The task is to find the strain along [001] under uniaxial stress at which Ca3SbN (Pm-3m) has a Debye temperature of 439.8 K, within 0.5 K. For this, calculations are made with PBEsol in Quantum ESPRESSO. Calculations can be run only at the following settings: -1.6, -0.8, 0, +0.8 and +1.6 %.

The first run is made at +1.6 %, and a value of 429.8 K is obtained.

The first run was made at an end of the range, and the value obtained was too low. Only the settings on one side therefore remain, so +0.8 % is tried next. It gives 432.5 K.

A linear estimate from the last two runs puts the target at about -1.36 %. Since the nearest setting that can be used is -1.6 %, the next run is made there. It gives 440.1 K.

The difference from the target, 439.8 K, is now within the tolerance, so the search can be ended.